# The maximum zone-centre phonon frequency without LO shift of SiO2 (P4_12_12) as a function of the biaxial strain in the (100) plane

Calculations with PBEsol in VASP are used to find a biaxial strain in the (100) plane for SiO2 (P4_12_12). At that setting, the maximum zone-centre phonon frequency without LO shift should equal 1193.60 cm⁻¹ within 1.00 cm⁻¹. Runs are possible at -1, 0, +1 and +2 %, and at no other setting.

We begin at +2 %. The result is 1202.60 cm⁻¹. The value from the first run is too high. That run used the outermost setting, so nothing lies further in that direction. We therefore turn to 0 %, and obtain 1184.48 cm⁻¹. A straight line through the last two runs reaches the target at about +1.0 %. The nearest available setting is +1 %. It gives 1193.76 cm⁻¹. This is within the tolerance. No further run is needed.